I went looking among 8 crystals that contain aluminium for one with a density of states near the Fermi level of 0.11 states/eV per atom (tolerance 0.02 states/eV per atom), running VASP 6.6.1 with PBEsol+SOC on one candidate after another. Here is the mean nearest-neighbour distance for each candidate, taken from earlier calculations:

```
candidate    structure  mean nearest-neighbour distance (Å)
LaAl2      cubic Laves                                3.013
LuAl2      cubic Laves                                2.869
YAl2       cubic Laves                                2.919
ScAl2      cubic Laves                                2.815
TiAl3           I4/mmm                                2.699
TaAl3           I4/mmm                                2.709
VAl3            I4/mmm                                2.644
NbAlC2           P-6m2                                2.178
```

I chose with one rule in mind: for crystals that contain aluminium, earlier results show the mean nearest-neighbour distance and the density of states near the Fermi level mostly rise together, so a larger mean nearest-neighbour distance points to a higher density of states near the Fermi level. I started with TiAl3, whose density of states near the Fermi level came out at 0.44 states/eV per atom. Too high. Next I took NbAlC2, whose mean nearest-neighbour distance is smaller (2.178 Å), and got 0.12 states/eV per atom. So the answer is NbAlC2, with 0.12 states/eV per atom. I needed two runs to get there.